For Zr2Hf2CN3 (P3m1), the question is at which biaxial strain in the (0001) plane the volume per atom reaches 12.6 Å³, within 0.1 Å³. Calculations with r2SCAN in VASP answer it one run at a time. Only the following settings can be computed: -1.5, 0, +1.5 and +3 %.

We begin at 0 %, which gives 12.0 Å³. With the current result too low, physics offers a clear hint: stretching a crystal usually gives it more volume. Following that hint, the search moves to +1.5 %, which gives 12.3 Å³. A linear estimate from the last two runs puts the target near +3.0 %. The nearest setting we can use is +3 %, and it yields 12.6 Å³. That result lies within the tolerance, and the search ends here, after three runs.